### Birefringence of InPS4 (I-4) as a function of biaxial strain in the (001) plane

For InPS4 (I-4), the birefringence depends on the biaxial strain in the (001) plane. This search finds the biaxial strain in the (001) plane that gives a birefringence of 0.108, within 0.003. The calculations are done with PBE in VASP 6.6.1. Runs are possible only at the following settings: -2, -1, 0, +1 and +2 %.

The starting setting is 0 %. The calculated value there is 0.084.
Since the value is too low, the setting has to change. Which way to change it is unknown after one run. The run at -2 % gives 0.109.
The target of 0.108 is reached within the tolerance. The search stops after two runs.
An interpolation between the runs puts the exact value of 0.108 at about -1.92 %.